Calculations with PET-OMat-S in UPET were used to find the biaxial strain in the (0001) plane that brings the mean nearest-neighbour distance of GaP (wurtzite) to 2.3584 Å within 0.0020 Å. Calculations are available only at -1.5, -0.75, 0, +0.75 and +1.5 %.

The initial calculation at 0 % yields 2.3829 Å. It is known that stretching a crystal usually moves its atoms apart. As the value so far is too high, the next run used -1.5 % and yielded 2.3590 Å. This meets the target within the tolerance, so the search terminates.